# Crystals of three elements screened for a given effective electron mass

Among 11 crystals of three elements, we looked for a crystal with an effective electron mass of 0.468 mₑ, within 0.010 mₑ. Each candidate was calculated separately with PBEsol+D3 in SIESTA. The table below gives the band gap for each candidate, taken from calculations made earlier.

| candidate | band gap (eV) |
|---|---|
| AlGa2Sb3 (P3m1) | 0.362 |
| SiSnC2 (R3m) | 0.822 |
| Al4AsP3 (P-43m) | 1.112 |
| GaAgTe2 (I-42d) | 0.392 |
| Al4As3P (P-43m) | 1.250 |
| Ca2AsCl (R-3m) | 1.272 |
| MgSn3O4 (Amm2) | 0.713 |
| In2SeS (R3m) | 0.427 |
| Zn3Te2Se (P3m1) | 0.708 |
| In2HgTe4 (I-4) | 0.511 |
| Rb4ClF3 (Pm-3m) | 5.170 |

Among crystals of three elements, earlier results indicated that the effective electron mass was mostly larger where the band gap was larger. The search was guided by this.

1. The calculation for the first candidate, MgSn3O4, gave 0.289 mₑ.
2. Since the value was too low, the next candidate had a larger band gap. This was Ca2AsCl, with a band gap of 1.272 eV, and it gave 0.419 mₑ.
3. The result was below the target, and we moved to a larger band gap with Rb4ClF3 (5.170 eV), which gave 0.465 mₑ.

That result matched 0.468 mₑ within the tolerance, so the search stopped after three runs.